The question is which of 8 films with (010) faces that contain nitrogen has a work function of 4.68 eV, within 0.07 eV. The work function is calculated for one candidate at a time with PBE in the unnamed plane-wave code. For each candidate, the table below lists the mean nearest-neighbour distance from earlier calculations.

| candidate | crystal structure | film | mean nearest-neighbour distance (Å) |
|---|---|---|---|
| GaInN2(010) | R-3m | 4.8 Å | 2.156 |
| Zr2Ti2VN5(010) | Immm | 8.8 Å | 2.112 |
| YSc2N3(010) | C2/m | 4.9 Å | 2.211 |
| Zr3TiN2(010) | Amm2 | 15.4 Å | 2.182 |
| HfNbN2(010) | C2/m | 6.1 Å | 2.105 |
| ScAl3Ga2N6(010) | C2/m | 4.5 Å | 2.038 |
| TaNb2N3(010) | Amm2 | 8.9 Å | 2.159 |
| Hf2CN(010) | C2/m | 8.1 Å | 2.199 |

For films with (010) faces that contain nitrogen, earlier results suggest that a larger mean nearest-neighbour distance mostly goes with a smaller work function, and the choice of candidates follows this.

The calculation for YSc2N3(010), the first candidate, gives 2.86 eV.

Since the value is too low, a smaller mean nearest-neighbour distance is needed. HfNbN2(010) has 2.105 Å and gives 3.89 eV.

That is too low, so the next candidate should have a smaller mean nearest-neighbour distance: ScAl3Ga2N6(010), with 2.038 Å. It gives 4.70 eV.

That matches the target of 4.68 eV, and the search stops after three runs.